# Finding a wanted volume per atom among crystals that contain lead

The task is to find which of 10 crystals that contain lead has a volume per atom of 17.896 Å³, within 0.700 Å³. The volume per atom is calculated for one candidate at a time, with PBEsol in VASP 6.6.1.

Each candidate's mean atomic mass is given in the following table.

| candidate | mean atomic mass (u) |
|---|---|
| PdPb4 (Ccce) | 187.04 |
| PbTiO3 (I4/m) | 60.61 |
| TaFeSi2Pb2 (C2/m) | 117.89 |
| BaPb3Te4 (Pm-3m) | 158.67 |
| CdPb3Se2S2 (I4/mmm) | 119.51 |
| LiTbPb (half-Heusler) | 124.36 |
| Pb5Te2Se3 (C2/m) | 152.81 |
| Pb4TeSeS2 (Fmm2) | 137.44 |
| ZrPbN2 (R-3m) | 81.61 |
| Cs4SnPbCl12 (P4/mmm) | 71.28 |

Earlier results cover crystals that contain lead. In them, a larger volume per atom usually accompanies a higher mean atomic mass. That trend guides which candidate comes next. The search starts with ZrPbN2. The result is 14.501 Å³. That is too low. The next candidate has a higher mean atomic mass. It is TaFeSi2Pb2, with a mean atomic mass of 117.89 u. It gives 18.368 Å³. This crystal is the one sought. The search ends.